## Searching over the pressure for a wanted Debye temperature of Au (fcc)

For Au (fcc), we want to find the pressure at which the Debye temperature comes to 141.1 K, within 1.0 K. We answer this with calculations using PET-OMAD-S in UPET. It helps to know from the start that runs are possible only at 0, 1.5, 3, 4.5 and 6 GPa and at no setting in between.

Our first calculation is at 6 GPa, and the result is 147.7 K. A value that is too high at an extreme setting narrows the search a good deal: only the settings on one side are left. Following this, we move on to 4.5 GPa. The calculation gives 143.0 K. The value moved toward the target without reaching it. The next run goes further, to 1.5 GPa, and gives 131.5 K. The target lies between the results at 1.5 GPa and 4.5 GPa, so the next run is at 3 GPa, which lies between them. It gives 137.7 K. The search ends without a matching setting. The target of 141.1 K lies between the results for 3 GPa and 4.5 GPa, which are neighbouring settings, but neither result is within the tolerance. The closer of the two is 4.5 GPa, with 143.0 K. A straight line between the two results would reach the target at about 4.0 GPa.

It helps to see all the runs side by side, so they are summarized below in the order in which they were done.

| pressure (GPa) | elastic Debye temperature (K) |
|---|---|
| 6 | 147.7 |
| 4.5 | 143.0 |
| 1.5 | 131.5 |
| 3 | 137.7 |